The aim is to find which of 11 crystals that contain aluminium has a Debye temperature of 538.84 K to within 10.00 K. Candidates are taken one at a time and calculated with PBEsol in VASP 6.6.1.

Each candidate's mean atomic mass is already available and is shown in the table.

| candidate | mean atomic mass (u) |
|---|---|
| Al2Ni (antifluorite) | 37.55 |
| Al3Ga3SbAs3P2 (P31m) | 58.22 |
| Y2AlInN4 (P3m1) | 46.96 |
| Al3B2As3P2 (Imm2) | 38.93 |
| Hf2AlCu (P4/mmm) | 111.88 |
| ScAl3C3 (P6_3/mmc) | 23.13 |
| AlAgS2 (I-42d) | 49.74 |
| Hf2Al3Pd (R-3m) | 90.72 |
| Al2GaP2N (I-4m2) | 33.27 |
| AlPSe4 (I-4) | 62.31 |
| Al2InP2N (Imm2) | 40.79 |

In crystals that contain aluminium, as earlier results show, the Debye temperature mostly decreases as the mean atomic mass becomes higher. This served as our guide in the search.

1. First we calculate Al2InP2N and obtain 457.83 K.
2. Too low, so we move to a lower mean atomic mass. The candidate Al2GaP2N has 33.27 u and gives 543.00 K.

Since this crystal meets the target, we stop here.